At which biaxial strain in the (0001) plane does the mean nearest-neighbour distance of SiC (P6_3mc) reach 1.8606 Å, within 0.0020 Å? I answer this with PBEsol+D3(BJ) calculations in SIESTA. Runs are available at -2.4, -1.6, -0.8 and 0 % and at no other settings.

At 0 %, the result is 1.8832 Å. Result so far: too high. It is known that stretching a crystal usually moves its atoms apart, which points to -0.8 %. That run gives 1.8722 Å. Fitting a straight line to the last two runs, I expect the target near -1.64 %. The run at -1.6 %, the nearest option, gives 1.8614 Å. With 1.8614 Å at -1.6 %, the target of 1.8606 Å is met, using three runs in all.